At which biaxial strain in the (001) plane does the mean nearest-neighbour distance of Mg2ZnO3 (I4/mmm) reach 2.0760 Å, within 0.0010 Å? This is answered with PBE+D3(BJ) calculations in VASP. The accessible settings are limited to 0, +0.75, +1.5 and +2.25 %, and no intermediate values can be run.

Starting at 0 %, the result is 2.1054 Å.
With the first run at the end of the available range and its result too high, all remaining candidates lie on one side. +1.5 % is tried next and gives 2.0864 Å.
Next, a linear estimate through the last two runs gives about +2.32 %, so the run is made at +2.25 %, the nearest available. It gives 2.0757 Å.
That result lies within the tolerance, so the search stops here after three runs.